Finding the biaxial strain in the (110) plane that gives ZrHfPb2O6 (I4mm) a wanted volume per atom

At which biaxial strain in the (110) plane does the volume per atom of ZrHfPb2O6 (I4mm) reach 14.038 Å³, within 0.040 Å³? We answer this with PBEsol calculations in VASP 6.6.1. The choice is limited to -2, -1, 0, +1 and +2 %, the only settings at which runs can be made.

We start at 0 % and get 14.213 Å³. The value is too high. Since stretching a crystal usually gives it more volume, the next setting to try is -1 %, which gives 14.022 Å³. This meets the target within the tolerance, and the search ends. Between the runs, exactly 14.038 Å³ would lie at about -0.92 %, by interpolation.